At which pressure does the lattice parameter a of Ni2Ge (P6_3/mmc) hit 3.950 Å, within 0.002 Å? We find out by running PBEsol calculations in VASP. Keep in mind that the calculations can only be done at 0, 1.5, 3, 4.5 and 6 GPa.

Our first run is at 0 GPa. It comes out at 3.974 Å.

So far the result is too high. We know that pressure usually shortens the lattice parameters, so that points to 3 GPa as the next setting. It gives 3.958 Å.

The straight line through the two most recent runs hits the target around 4.5 GPa. At 4.5 GPa, the nearest available setting, we get 3.950 Å.

Good enough: it is inside the tolerance band around 3.950 Å, so no further runs are needed.